This section identifies a crystal among 13 crystals that contain yttrium whose formation energy equals −3.0390 eV/atom within 0.1000 eV/atom. Each candidate is calculated in turn with PBE in GPAW.

The following table collects the volume per atom of each candidate as obtained in earlier calculations.

```json
[
  {"candidate": "YAl2Ge2 (P-3m1)", "volume per atom (Å³)": 21.13},
  {"candidate": "YSc (R-3m)", "volume per atom (Å³)": 28.31},
  {"candidate": "Y2TaNbO8 (P1)", "volume per atom (Å³)": 12.14},
  {"candidate": "CaY2Se4 (spinel)", "volume per atom (Å³)": 30.95},
  {"candidate": "LaY3Se4 (Pm-3m)", "volume per atom (Å³)": 25.16},
  {"candidate": "La2YAlO6 (P3m1)", "volume per atom (Å³)": 14.35},
  {"candidate": "Y4MgScRh2 (R-3m)", "volume per atom (Å³)": 23.43},
  {"candidate": "YNbO4 (P2_1)", "volume per atom (Å³)": 12.18},
  {"candidate": "Y4P2S3 (P-43m)", "volume per atom (Å³)": 29.51},
  {"candidate": "Y4Sb2S3 (P-43m)", "volume per atom (Å³)": 33.94},
  {"candidate": "YSc2N3 (Immm)", "volume per atom (Å³)": 12.55},
  {"candidate": "YSc2N3 (P-3m1)", "volume per atom (Å³)": 12.50},
  {"candidate": "Y2MgSnS6 (P-6m2)", "volume per atom (Å³)": 24.61}
]
```

Earlier results for crystals that contain yttrium show that those with a larger volume per atom mostly have a higher formation energy, and this guides the choice of candidates.

Y4P2S3 comes first, with a calculated formation energy of −1.3830 eV/atom. To bring the value down, we move to La2YAlO6, which has a smaller volume per atom (14.35 Å³). Its result is −3.0271 eV/atom. With this result inside the tolerance, the search identifies this crystal and concludes after two runs.